**Search over thickness of a film with (010) faces for a set ionisation energy of Y2AlGaN4 (Cm)**

At what thickness of a film with (010) faces does the ionisation energy of Y2AlGaN4 (Cm) reach 3.80 eV, within 0.01 eV? To be settled by r2SCAN calculations in VASP. All crystal structures had first been relaxed with PBEsol. The available settings are 3.5, 5.2, 7 and 8.7 Å. No runs are possible between or beyond them.

Began at 3.5 Å and got 3.84 eV.
An end setting was used first and its value is too high. Only one side is left to search, and 7 Å comes next, with 3.73 eV.
Since 3.5 Å and 7 Å bracket the target, tried 5.2 Å, which lies between them. It gives 3.80 eV.
This is close enough to 3.80 eV, so the search ends here, after three runs.